Which of 12 crystals that contain platinum has a mean nearest-neighbour distance of 1.94 Å, within 0.03 Å? To find out, we calculate the mean nearest-neighbour distance of one candidate after another with optB88-vdW in CP2K. To guide the choice, the table below gives the known mean atomic mass of every candidate.

| candidate | structure | mean atomic mass (u) |
|---|---|---|
| ZnPtTeSe | P4/mmm | 116.76 |
| PdPtTeS | R3m | 115.29 |
| AlAuPt2F12 | P-1 | 52.63 |
| TaPtS4 | P2/m | 84.05 |
| Li2Pt | P6_3/mmc | 69.65 |
| ScPt3 | Cu3Au type | 157.55 |
| LaPt5 | P6/mmm | 185.72 |
| CaCdPt2 | Heusler | 135.66 |
| K2PtH4 | I4/mmm | 39.62 |
| PtSn2Se3S3 | Cm | 85.07 |
| Pt2Rh | I4/mmm | 164.36 |
| ScPt | CsCl type | 120.02 |

The choice of candidates is guided by earlier results for crystals that contain platinum, in which a higher mean atomic mass mostly came with a larger mean nearest-neighbour distance.

We start with PdPtTeS, which gives 2.52 Å.

Since the value is too high, the next candidate is AlAuPt2F12, with a lower mean atomic mass of 52.63 u. Its result is 1.92 Å.

Since this is within the tolerance of the target, no further crystals need to be examined.